We want to know at which biaxial strain in the (001) plane the strain normal to the plane of AlIn2BN4 (I-4) reaches 1.33 %, within 0.20 %. We answer this with PBEsol calculations in VASP 6.6.1. Runs are available at -2, -1, +1 and +2 % and at no other settings.

A first calculation at +2 % returns -2.59 %.

The value obtained so far is too low. Since a crystal that is stretched in a plane usually gets thinner across it, the next run uses +1 %, which gives -1.27 %.

A straight line through the last two runs reaches the target at about -1.0 %. The nearest available setting is -1 %, which gives 1.22 %.

With this result inside the tolerance, we stop after three runs.